For MnSb2S4 (C2/m), we want the biaxial strain in the (001) plane that gives an in-plane stress of 1.25 GPa within 0.10 GPa. Calculations with rev-vdW-DF2 in VASP settle this. We can run the calculations at -1.5, -0.75, +0.75 and +1.5 %, and at no other settings.

Our first run is at -0.75 %. It yields -0.66 GPa. The value so far is too low. Since more stretching needs more tensile stress, the next run uses +1.5 %, which gives 1.26 GPa. The result lies within the tolerance, and the search is done after two runs.